# Adjusting the biaxial strain in the (11-20) plane to reach a target strain normal to the plane in MoSiGe (P3_212)

Using PBEsol in VASP, I searched for the biaxial strain in the (11-20) plane at which the strain normal to the plane of MoSiGe (P3_212) equals -0.81 %, within a tolerance of 0.08 %. As it stands, we can compute results at -1.5, -0.75, +0.75 and +1.5 % and at no other settings.

A first run at +0.75 % gave a value of -0.40 %.

It is known that a crystal that is stretched in a plane usually gets thinner across it. As the value was too high, the next run used +1.5 %, and the result was -0.78 %.

As this is within the tolerance, no further runs were needed. The search took two runs in total.